The mean nearest-neighbour distance of crystals of space group C2/m and the selection of a candidate

To find which of 16 crystals of space group C2/m reaches a mean nearest-neighbour distance of 2.115 Å within 0.030 Å, the candidates are calculated one by one with MACE-MPA-0 in MACE. The following table gives the known mean atomic mass of every candidate.

| candidate | mean atomic mass (u) |
|---|---|
| Nb2Mo4N3 | 68 |
| FeCo2Ni3 | 58 |
| Cu5Pt | 85 |
| Mg3CdO4 | 31 |
| Zr5TiN6 | 49 |
| Zr2HfTiO8 | 45 |
| Nb2W5 | 158 |
| TaMo7 | 107 |
| ZrSi3Ge2N8 | 31 |
| NiCu | 61 |
| NbGaO4 | 38 |
| Hf2SiGeO8 | 49 |
| Zr2HfWS8 | 67 |
| Ta6MnCoC8 | 81 |
| MnNi2Pt | 92 |
| VPt4Mo | 155 |

The choice of the next candidate draws on earlier results for crystals of space group C2/m: there, a higher mean atomic mass mostly accompanies a larger mean nearest-neighbour distance.

A first calculation for MnNi2Pt yields 2.594 Å. With the value too high, Mg3CdO4 follows, having a lower mean atomic mass of 31 u. It gives 2.131 Å. This crystal is therefore the one that was sought.